Matching a required maximum atomic spin moment within a set of films that contain cobalt

For 13 films that contain cobalt, the maximum atomic spin moment is calculated with PBE in GPAW 26.7.0, candidate by candidate, until one reaches 1.158 μB within 0.080 μB. For each candidate, the mean nearest-neighbour distance is already known from earlier calculations:

| candidate | crystal structure | film | mean nearest-neighbour distance (Å) |
|---|---|---|---|
| Fe2CoCu(110) | Pmmm | 4.2 Å | 2.392 |
| GaCo2Sn(110) | P4/mmm | 6.4 Å | 2.541 |
| CoCu2Ag(110) | P4/mmm | 7.6 Å | 2.500 |
| LaCo2As2(101) | I4/mmm | 11.4 Å | 2.445 |
| SrCo2As2(101) | I4/mmm | 3.8 Å | 2.443 |
| Fe2CoNi(110) | P4/mmm | 6.2 Å | 2.419 |
| MnCoS2(11-20) | R-3m | 5.3 Å | 2.277 |
| FeCo4(001) | Immm | 6.3 Å | 2.404 |
| BeCo(110) | CsCl type | 11.0 Å | 2.231 |
| FeCoB2(010) | Amm2 | 8.6 Å | 1.941 |
| FeCo(110) | CsCl type | 12.1 Å | 2.437 |
| CoRh(10-10) | R-3m | 5.3 Å | 2.501 |
| Fe3Co(110) | Fm-3m | 4.0 Å | 2.387 |

In films that contain cobalt, the maximum atomic spin moment is mostly smaller when the mean nearest-neighbour distance is larger, as earlier results show. The search uses this trend to pick candidates. For GaCo2Sn(110), the first candidate, the result is 0.474 μB. The result lies below the target. Next is Fe2CoNi(110), whose mean nearest-neighbour distance of 2.419 Å is smaller, and the calculation gives 2.923 μB. Drawing a straight line through the last two results places the target near a mean nearest-neighbour distance of 2.507 Å. Next is CoRh(10-10) (2.501 Å), which gives 2.009 μB. Result of the search: no match. Over three runs, the computed values together with the search rule have placed the expected mean nearest-neighbour distance between 2.501 Å and 2.541 Å, and no untried candidate is in that range. The closest value obtained is 0.474 μB for GaCo2Sn(110).